Adjusting the biaxial strain in the (100) plane to bring GaAlN2 (Cm) to a target minimum direct gap

The task is to find the biaxial strain in the (100) plane for which the minimum direct gap of GaAlN2 (Cm) equals 2.885 eV, allowing 0.009 eV. Runs are done with PBE in the unnamed code. Calculations are limited to the settings -3.6, -2.4, -1.2 and 0 %.

The first calculation, at 0 %, comes out at 2.757 eV. A value below the target at the end of the range leaves only one direction open. The run with -2.4 % comes next and gives 2.920 eV. The target lies between the results at -2.4 % and 0 %, so next run at -1.2 %, between the two: 2.882 eV. This meets the target. Setting -1.2 %, result 2.882 eV, after three runs. For exactly 2.885 eV, interpolation between the runs gives a setting of about -1.29 %.

The table below gives every run, in the order carried out.

```
strain (%),minimum direct gap (eV)
0,2.757
-2.4,2.920
-1.2,2.882
```